We search 11 crystals of space group R32 that contain oxygen for one with a transverse speed of sound of 4.083 km/s, give or take 0.060 km/s, running MACE-MPA-0+D3(BJ) in MACE 0.3.16 for one candidate at a time. Earlier calculations give the volume per atom for each candidate, listed in the table below.

<table>
<tr><th>candidate</th><th>volume per atom (Å³)</th></tr>
<tr><td>ScAlO3</td><td>10.1</td></tr>
<tr><td>MgHfO3</td><td>11.5</td></tr>
<tr><td>YGaO3</td><td>12.3</td></tr>
<tr><td>LuYO3</td><td>14.0</td></tr>
<tr><td>AlInO3</td><td>10.7</td></tr>
<tr><td>LuScO3</td><td>12.5</td></tr>
<tr><td>SrTi2B2O7</td><td>15.8</td></tr>
<tr><td>ScGaO3</td><td>10.8</td></tr>
<tr><td>ScInO3</td><td>12.4</td></tr>
<tr><td>CdSnO3</td><td>13.1</td></tr>
<tr><td>LuGaO3</td><td>11.6</td></tr>
</table>

Among crystals of space group R32 that contain oxygen, a larger volume per atom mostly goes with a lower transverse speed of sound, according to earlier results. The search uses this to pick candidates.

First candidate: MgHfO3. Its transverse speed of sound comes out at 3.281 km/s. The result lies below the target. Next is AlInO3, whose volume per atom is smaller (10.7 Å³), and it yields 3.892 km/s. The linear estimate from the last two results points to a volume per atom near 10.4 Å³. The closest remaining candidate is ScAlO3, at 10.1 Å³. Result: 5.077 km/s. The search stops here after three runs. The results so far and the search rule put the wanted volume per atom between 10.1 Å³ and 10.7 Å³, but none of the untried candidates falls in that range. The closest result is 3.892 km/s for AlInO3.